Target phonon-limited hole mobility at 300 K across the stress of Ca3SbN (Pm-3m) and the corresponding strain along [001] under uniaxial stress

The aim is to establish, by PBEsol calculations in Quantum ESPRESSO 7.5, the strain along [001] under uniaxial stress at which the phonon-limited hole mobility at 300 K across the stress of Ca3SbN (Pm-3m) equals 256.00 cm²/(V s) to within 2.00 cm²/(V s). For the mobility, the bands were fitted to HSE06 in VASP, and the electron–phonon couplings come from a GGA in Quantum ESPRESSO. Only the settings -1.6, -0.8, 0, +0.8 and +1.6 % are available for calculation.

At 0 % the result is 271.21 cm²/(V s).
This is too high, and a single run does not show which way to go, so a second run was made at +1.6 %. It gives 293.09 cm²/(V s).
A straight line through the last two runs suggests -1.11 %. The nearest setting that can be used is -0.8 %, giving 255.60 cm²/(V s).
The value falls within tolerance, which concludes the search after three runs.